This section searches 9 crystals that contain aluminium for a band gap of 1.319 eV, within 0.060 eV. Calculations are done individually with CP2K, using PBE+D3.

Values of mean nearest-neighbour distance for each candidate, from earlier calculations, are listed below.

```
candidate      structure  mean nearest-neighbour distance (Å)
K2Al2Sb2O7         P-3m1                               1.9781
AlInP2            Pmc2_1                               2.4183
Ba3Al2Si2           Immm                               2.9475
Al2In4SbP5            Pm                               2.4813
Al3B2Sb4As          Imm2                               2.4418
AlGa4As5             R3m                               2.4703
AlIn3N4            Pm-3m                               2.2925
Al2Au       antifluorite                               2.5888
AlBP2                 P1                               2.0825
```

Among crystals that contain aluminium, a larger mean nearest-neighbour distance has mostly been found together with a smaller band gap in earlier results. This trend is used to select candidates. Al3B2Sb4As is calculated first and gives 0.000 eV. The result falls short of the target. The next candidate has a smaller mean nearest-neighbour distance: AlBP2 (2.0825 Å), which gives 0.799 eV. Below target. Next is K2Al2Sb2O7, with a smaller mean nearest-neighbour distance (1.9781 Å). Result: 3.170 eV. The three runs completed do not yield the wanted crystal. Taken together with the search rule, they bound its mean nearest-neighbour distance between 1.9781 Å and 2.0825 Å. None of the candidates not yet computed has a mean nearest-neighbour distance in that interval, so the search stops here. The closest result was AlBP2's, at 0.799 eV.